### Crystals of space group Pm selected by minimum direct gap

Among 14 crystals of space group Pm, one with a minimum direct gap of 4.46 eV within 0.10 eV is sought. Candidates are calculated one after another using HSE06@PBE in GPAW. The geometries used here come from an earlier relaxation with r2SCAN.

The candidates and their previously known mean atomic mass are as follows.

```
candidate	mean atomic mass (u)
Cd6TeSe3S2	91.9
MgCd3S4	61.2
ZnCd2HgTe4	125.1
Si4GeSnN8	29.7
AlIn3P4	61.9
ZrSi3Ge2N8	30.9
ZnCd2HgS4	77.4
Cs4ZnHgCl8	77.2
AlIn3As4	83.9
Al6As5P	47.3
AlGa2Sb3	88.6
ZnCd2HgSe4	100.8
LiAuH2S2	45.0
Al3GaSb2As2	68.0
```

Earlier calculations on crystals of space group Pm indicate that mean atomic mass and minimum direct gap mostly move in opposite directions: a higher mean atomic mass usually accompanies a smaller minimum direct gap. The candidates are chosen accordingly.

AlIn3As4 is taken first and gives 0.81 eV. The value lies below the target. The search therefore moves to Si4GeSnN8, with a lower mean atomic mass of 29.7 u, and obtains 4.36 eV. This crystal thus meets the target of 4.46 eV within the tolerance and ends the search after two runs.